Finding the pressure that gives Ga2CuAuO4 (P-6m2) the lattice parameter c I want

The question is at which pressure the lattice parameter c of Ga2CuAuO4 (P-6m2) reaches 11.798 Å, within 0.004 Å, and PBEsol calculations in VASP are used to find it. Only 0, 3, 6 and 9 GPa are available as settings for the runs.

The first run, at 0 GPa, gives 11.859 Å.

At this point the result is too high. We know that pressure usually shortens the lattice parameters, so the search moves to 3 GPa, and that run gives 11.829 Å.

Drawing a straight line through the two most recent points puts the target near 6.1 GPa, so the next run is at 6 GPa, the closest setting available, and it yields 11.800 Å.

That meets the target within the tolerance, so we can stop here.